This entry records a search among 9 crystals of space group P4/mmm that contain rhodium for one with a formation energy of −0.9835 eV/atom, within 0.0200 eV/atom. Candidates are calculated one after another with r2SCAN+rVV10, using the unnamed code. Each candidate's mean atomic mass is available beforehand and is given in the table.

```
candidate  mean atomic mass (u)
TaCo2Rh                     100
In2Rh                       111
Al3NiRh2                     58
GaRh5P                       88
AlRh2Mo                      82
RhW                         143
AlRh2W                      104
NbAlRh2                      81
AlCuRh2                      74
```

The choice is guided by earlier results for crystals of space group P4/mmm that contain rhodium: in these, the formation energy is mostly higher where the mean atomic mass is higher.

The first calculation, for GaRh5P, gives a formation energy of −0.4568 eV/atom. Since this lies above the target, the next candidate is Al3NiRh2, with a lower mean atomic mass of 58 u. It gives −0.9764 eV/atom. The search ends with Al3NiRh2, whose value of −0.9764 eV/atom meets the target of −0.9835 eV/atom. In total, two runs were made.